# Finding a crystal with a given band gap among crystals that contain selenium

The aim of this search is to find which of 15 crystals that contain selenium has a band gap of 3.2 eV, within 0.1 eV. The band gap is calculated with SCAN in VASP for one candidate at a time. The crystal structures used here had been relaxed beforehand with PBE. The following table gives the mean atomic mass of each candidate, which is known beforehand.

<table>
<tr><th>candidate</th><th>mean atomic mass (u)</th></tr>
<tr><td>MnSe (I-4m2)</td><td>66.95</td></tr>
<tr><td>AgBiSe2 (R-3m)</td><td>118.70</td></tr>
<tr><td>Ge4TeSe3 (R3m)</td><td>81.88</td></tr>
<tr><td>CdPb3Se4 (Pm-3m)</td><td>131.24</td></tr>
<tr><td>K2SeBr6 (Fm-3m)</td><td>70.73</td></tr>
<tr><td>GeSn2Te2Se (P3m1)</td><td>107.37</td></tr>
<tr><td>MgSe (P6_3mc)</td><td>51.64</td></tr>
<tr><td>ZnPb3Se4 (R-3m)</td><td>125.36</td></tr>
<tr><td>Hg5SeS4 (Immm)</td><td>121.02</td></tr>
<tr><td>ZnHgSeS (R3m)</td><td>94.25</td></tr>
<tr><td>BeCd2Se2S (Imm2)</td><td>70.64</td></tr>
<tr><td>Na2Bi2SeS3 (Imm2)</td><td>79.89</td></tr>
<tr><td>Sn3Se2O4 (C2)</td><td>64.23</td></tr>
<tr><td>HgPb2Se3 (P-3m1)</td><td>141.98</td></tr>
<tr><td>Ni2TeSe (P-3m1)</td><td>80.99</td></tr>
</table>

The choice was guided by a trend seen in earlier results for crystals that contain selenium, namely that a higher mean atomic mass mostly comes with a smaller band gap. For GeSn2Te2Se, the first candidate, the band gap is 0.4 eV. The value falls short of the target, and the search therefore moves to a lower mean atomic mass. For Sn3Se2O4, with a mean atomic mass of 64.23 u, the result is 1.1 eV. Since the result lies below the target, the next candidate should have a lower mean atomic mass. This is MgSe, with 51.64 u, and its calculation gives 3.2 eV. This value meets the target within the tolerance, so this crystal is the one being looked for.